## Finding the pressure that gives BN (Fmm2) a chosen minimum direct gap

Calculations with GFN1-xTB in tblite 0.8.0 are used to find the pressure at which the minimum direct gap of BN (Fmm2) comes to 3.795 eV, within 0.005 eV. Only the settings 0, 1, 2, 3 and 4 GPa are available for runs.

The first run, at 0 GPa, gives 3.854 eV. The first run used a setting at one end of the available range, and its result was too high. Only settings on one side of it remain, so the next run uses 1 GPa, which gives 3.797 eV. This is close enough to the target to fall within the tolerance, and the search finishes with two runs.